Picking a crystal from films that contain iron to match a set net spin moment per atom

The task is to pick from 15 films that contain iron one whose net spin moment per atom is 1.7 μB, to within 0.1 μB. I run PBEsol calculations in VASP for one candidate after another. The table below shows the density of states near the Fermi level for every candidate, taken from earlier calculations.

```
candidate       crystal structure                    film  DOS within 0.2 eV of the Fermi level (states/eV per atom)
FeRu2Sn(110)              Heusler                   6.5 Å                                                       1.08
LiFeO2(001)              I4_1/amd                   8.1 Å                                                       0.46
CrFeB2(010)                Pmc2_1                  12.2 Å                                                       0.71
FeNiB2(010)                Pmc2_1                   7.8 Å                                                       0.63
Mg2ZnFeO4(110)                  –  8 Å, Fe at the surface                                                       0.42
Fe2CoNi(110)                 Pmmm                   8.1 Å                                                       1.09
NbFeCoSi(110)               F-43m                   4.1 Å                                                       0.91
FeCo2Pt3(110)              P4/mmm                   7.5 Å                                                       1.25
FeCoB2(100)                 I-4m2                   5.8 Å                                                       0.70
AlFe3(111)             Cu3Au type                   6.2 Å                                                       1.19
Nb2CrFe(110)               P4/mmm                   8.6 Å                                                       0.91
FeCo3(110)                   Pmmm                   4.0 Å                                                       1.32
Fe3Ni(111)             Cu3Au type                  10.0 Å                                                       1.29
FeCo(0001)                      –  8 Å, Fe at the surface                                                       1.26
MnFeNi(100)                  I4mm                   3.6 Å                                                       1.28
```

Among films that contain iron, a higher density of states near the Fermi level has mostly gone with a larger net spin moment per atom in earlier results, and this guides my choice.

First I calculate CrFeB2(010): 0.6 μB.

Since that falls short, I pick AlFe3(111), with the higher density of states near the Fermi level of 1.19 states/eV per atom. Its result is 1.6 μB.

This is the crystal I was looking for, found after two runs.